## Searching among point defects in crystals that contain zirconium for a prescribed maximum gap near the Fermi level

To identify, among 10 point defects in crystals that contain zirconium, a crystal with a maximum gap near the Fermi level of 2.17 eV to within 0.10 eV, r2SCAN calculations in the unnamed plane-wave code are carried out for one candidate after another.

From earlier work, the distance to the site's neighbours is available for each of the candidates, and is collected in the following table.

```
candidate	crystal structure	defect	mean distance to neighbours (Å)
Zr2SN2	P6_3/mmc	12.5% As	3.02
SrZrO3	Pnma	Ta-doped, cell of 40 atoms	2.02
ZrSiC2	R3m	Ga-doped, cell of 28 atoms	2.15
Zr3Ni3Sb4	I-43d	Co-doped, cell of 40 atoms	2.63
ZrHfSiGeO8	I-4	Ta-doped, cell of 48 atoms	2.18
Zr2HfTiO8	P2	N-doped, cell of 48 atoms	2.09
BaZr2SnO6	Pmm2	Au-doped, cell of 40 atoms	2.34
ZrP2S6	P4_2/m	C-doped, cell of 36 atoms	1.83
Ba2ZrHfO6	P4/mmm	8.33% F	2.26
ZrGeO4	P4/nbm	In-doped, cell of 24 atoms	2.05
```

The choice is guided by earlier results for point defects in crystals that contain zirconium, in which the maximum gap near the Fermi level is mostly smaller where the distance to the site's neighbours is larger.

1. The first candidate is In-doped ZrGeO4, whose maximum gap near the Fermi level comes out at 4.04 eV.
2. To lower the result, a candidate with a larger distance to the site's neighbours is needed, and Co-doped Zr3Ni3Sb4 (2.63 Å) is calculated next, giving 0.52 eV.
3. On a linear estimate from the last two results, the target corresponds to a distance to the site's neighbours of roughly 2.36 Å. The closest remaining candidate is Au-doped BaZr2SnO6, at 2.34 Å, which yields 2.14 eV.

As the value lies within the tolerance of the target, this crystal is the one sought, found after three runs.